# Finding the pressure that gives Sn2TeS (P4/mmm) a target maximum zone-centre phonon frequency without LO shift

Task: find the pressure at which the maximum zone-centre phonon frequency without LO shift of Sn2TeS (P4/mmm) reaches 121.20 cm⁻¹, within 0.70 cm⁻¹. Each run calculates the maximum zone-centre phonon frequency without LO shift with PBEsol in CP2K. Only the settings 0, 0.5, 1 and 2 GPa are available for runs.

Starting at 0 GPa, the result is 113.33 cm⁻¹.

The first run used an end of the available range and gave a value below the target. Only settings on one side remain, so 1 GPa is run next. It gives 121.00 cm⁻¹.

The tolerance is met, which completes the search after two runs.